### The density of crystals with the rock-salt structure: a search for a given value

To identify which of 10 crystals with the rock-salt structure reaches a density of 7.736 g/cm³ within 0.200 g/cm³, the density is calculated candidate by candidate with PBEsol as implemented in CP2K 2026.2. Known values of the mean atomic mass for the candidates are collected in the following table.

```
candidate	mean atomic mass (u)
InAs	94.9
VO	33.5
BaSe	108.2
RbBr	82.7
CaSe	59.5
MgO	20.2
ScBi	127.0
PbS	119.6
BaO	76.7
SrSe	83.3
```

Earlier results for crystals with the rock-salt structure show that those with a higher mean atomic mass mostly have a higher density. This trend was used to guide the choice of candidates.

A value of 5.899 g/cm³ is found for the first candidate, BaO.

This result is too low, so a crystal with a higher mean atomic mass is taken next: PbS, with a mean atomic mass of 119.6 u. It gives 7.514 g/cm³.

A straight line through the last two results places the target at a mean atomic mass of about 125.5 u. Of the remaining candidates, ScBi comes nearest (127.0 u) and gives 7.853 g/cm³.

The target of 7.736 g/cm³ is reached within the tolerance, and the search was completed after three runs with this crystal.